Density of CoSi2 (fluorite) as a function of pressure

At which pressure does the density of CoSi2 (fluorite) reach 5.05 g/cm³, within 0.01 g/cm³? Calculations with PBE in GPAW 26.7.0 answer this. We can run the calculation at 0, 1.5, 3, 4.5 and 6 GPa only.

The calculation at 0 GPa comes first. It gives 4.93 g/cm³. At this point the value is too low. The next setting follows from a known fact: pressure raises the density. So we take 3 GPa. This gives 5.01 g/cm³. A straight line through the last two runs reaches the target at about 4.5 GPa. The nearest available setting is 4.5 GPa. It gives 5.05 g/cm³. This is within the tolerance. The search ends.